### Finding the biaxial strain in the (001) plane that gives TiWO5 (Pmn2_1) the wanted band gap

The question here is at which biaxial strain in the (001) plane the band gap of TiWO5 (Pmn2_1) reaches 1.05 eV, within 0.02 eV. I answer it with calculations using PBE in VASP 6.6.1. The setup allows runs at -1, -0.5, 0, +0.5 and +1 %, with no settings in between or beyond these.

At -0.5 % the result is 1.14 eV. This is above the target. To see how the value responds, I run at 0 % as well and get 1.22 eV. A straight line through the last two runs reaches the target at about -1.06 %. The nearest available setting is -1 %, which gives 1.05 eV. That is close enough to the target of 1.05 eV, and the search stops after three runs.

For reference, here are all of these runs in the order they were carried out.

\begin{tabular}{lr}
\hline
strain (\%) & band gap (eV) \\
\hline
-0.5 & 1.14 \\
0 & 1.22 \\
-1 & 1.05 \\
\hline
\end{tabular}